Target ionisation energy: a search among films that contain scandium

We are looking among 16 films that contain scandium for one with an ionisation energy of 3.91 eV, give or take 0.10 eV. Candidates are calculated one by one with r2SCAN in VASP 6.6.1.

The band gap for each candidate is already known from earlier calculations:

| candidate | crystal structure | film | band gap (eV) |
|---|---|---|---|
| ScGaO3(001) | Pnma | 7.5 Å | 3.4 |
| Sc2Ge2Te4Se(010) | Cm | 11.5 Å | 1.3 |
| Sc3InN4(100) | I4/mmm | 4.5 Å | 1.6 |
| YScO3(010) | P2_1/m | 3.7 Å | 4.1 |
| Sc2GeTe4(100) | I-4m2 | 8.7 Å | 0.7 |
| ScGaCu2O4(11-20) | P-3m1 | 7.7 Å | 1.2 |
| ScNiSb(110) | half-Heusler | 8.5 Å | 0.2 |
| YSc2In3N6(100) | C2/m | 20.9 Å | 1.8 |
| MgScGaO4(11-20) | R3m | 6.6 Å | 3.8 |
| YSc2AlInN5(010) | Imm2 | 9.2 Å | 1.3 |
| ScInO3(11-20) | P3m1 | 6.7 Å | 2.4 |
| Sc3In2N5(010) | Immm | 9.1 Å | 1.7 |
| YSc2N3(001) | Cmcm | 11.7 Å | 0.5 |
| ScAlN2(11-20) | P3m1 | 6.7 Å | 2.6 |
| Sc2O3(100) | C2/m | 11.3 Å | 4.3 |
| ScAl3N4(11-20) | P3m1 | 6.4 Å | 3.0 |

For films that contain scandium, earlier results point to a trend: the band gap and the ionisation energy mostly rise together. So a larger band gap suggests a higher ionisation energy, and we pick accordingly.

We start with Sc2Ge2Te4Se(010). Its ionisation energy is 5.12 eV. Too high. Next is ScNiSb(110), whose band gap is smaller at 0.2 eV, and it gives 3.88 eV. That matches the target of 3.91 eV, and the search ends with this crystal.